## Screening films that contain tellurium for a chosen electron affinity

This section records a search among 13 films that contain tellurium for one with an electron affinity of 3.25 eV, within 0.03 eV. Each candidate was calculated in turn with HSE06 in VASP 6.6.1. All calculations start from structures that I relaxed earlier with r2SCAN.

For each candidate, the band gap is already known from earlier calculations. I collect these values in the following table.

\begin{tabular}{lrrr}
\hline
candidate & crystal structure & film & band gap (eV) \\
\hline
Sc2GeTe3Se(010) & Imm2 & 11.6 Å & 1.012 \\
ZnCd4Te4Se(11-20) & R3m & 4.5 Å & 2.779 \\
LaBiTe2O(110) & P4/nmm & 8.5 Å & 0.907 \\
Zn5TeS4(100) & I-4m2 & 5.9 Å & 2.290 \\
HgCdTe2(11-20) & P3m1 & 11.5 Å & 1.579 \\
MgTe(10-10) & NiAs type & 7.2 Å & 2.216 \\
Sc2GeTe4(100) & I-4m2 & 5.9 Å & 1.424 \\
Sn2Te5(010) & C2/m & 8.6 Å & 1.134 \\
SnPbTe2(110) & P4/mmm & 6.4 Å & 1.251 \\
B2Te5(100) & I4/m & 11.5 Å & 1.217 \\
ZnHgTeSe(11-20) & P3m1 & 8.5 Å & 1.917 \\
SnTe(110) & rock salt & 4.5 Å & 1.359 \\
CdPbTeSe(11-20) & R3m & 4.3 Å & 2.395 \\
\hline
\end{tabular}

For films that contain tellurium, earlier results indicate that a larger band gap mostly goes with a smaller value of electron affinity, and I chose the candidates with this in mind.

The first candidate is ZnCd4Te4Se(11-20), and its electron affinity comes out as 3.19 eV.

That is too low, so I turned next to a crystal with a smaller band gap: CdPbTeSe(11-20), whose band gap is 2.395 eV. It gives 3.16 eV.

Here the result for CdPbTeSe(11-20) went against the rule of thumb, away from the target. Since the band gap does not settle it, the search continues. Since the result is too low, the next candidate has a smaller band gap. I chose MgTe(10-10) (2.216 eV), which gives 3.89 eV.

A straight line through the last two results puts the target at a band gap of about 2.373 eV. Of the remaining candidates, Zn5TeS4(100) comes closest (2.290 eV), and it gives 3.27 eV.

I therefore take this crystal as the answer to the search, after four runs in total.